**Search for a given effective electron mass among crystals that contain lead**

To find which of 13 crystals that contain lead came to an effective electron mass of 0.857 mₑ, within 0.030 mₑ, candidates were calculated singly in CP2K with PBE. The band gap of each candidate, known from earlier calculations, was as follows.

```
candidate         structure  band gap (eV)
NbGaPb2O6            P4/mmm            1.3
CdPbTe2                P3m1            0.8
Sr2ZrPbO6              C2/m            1.8
Ge3PbTe2SeS              Pm            0.3
Sr2TiPbO6             Fm-3m            1.7
K2SnPbCl6            P4/mmm            1.4
Pb2SeS                 Pmm2            0.5
ScTaPb2O6              Pmm2            2.5
Cs3Rb5Pb2Cl12           R32            4.3
SrZr2Nb2Pb2O12         R-3m            2.1
CsPbICl2             P4/mmm            1.6
ZrHf2Pb3O9            P-3m1            2.3
Ba2ZrHf2TiPb2O12       Fmmm            2.7
```

The search was guided by a trend seen earlier for crystals that contain lead: where the band gap was larger, the effective electron mass was mostly larger as well. The search began with SrZr2Nb2Pb2O12, which gave 0.543 mₑ. Too low. The search moved to a larger band gap and chose Ba2ZrHf2TiPb2O12, at 2.7 eV, which gave 0.872 mₑ. The crystal therefore met the requirement, and the search stopped here.